The lattice parameter c of Mg2PtPb (P6_3/mmc) was to be brought to 8.3406 Å, within 0.0040 Å, by choosing the pressure. Each run used PBEsol in VASP. Runs were possible only at 0, 0.5, 1 and 2 GPa.

Run 1 was made at 0 GPa and gave 8.4266 Å.
The value so far was too high. Since pressure usually shortens the lattice parameters, the next run used 0.5 GPa, which gave 8.4044 Å.
A linear estimate from the last two runs put the target near 1.94 GPa. The run at 2 GPa, the closest setting available, gave 8.3426 Å.
The tolerance was met at this point, and the search for 8.3406 Å was complete.

The table below records every run from this study in the order it was carried out.

```json
[
  {"pressure (GPa)": 0, "c (Å)": 8.4266},
  {"pressure (GPa)": 0.5, "c (Å)": 8.4044},
  {"pressure (GPa)": 2, "c (Å)": 8.3426}
]
```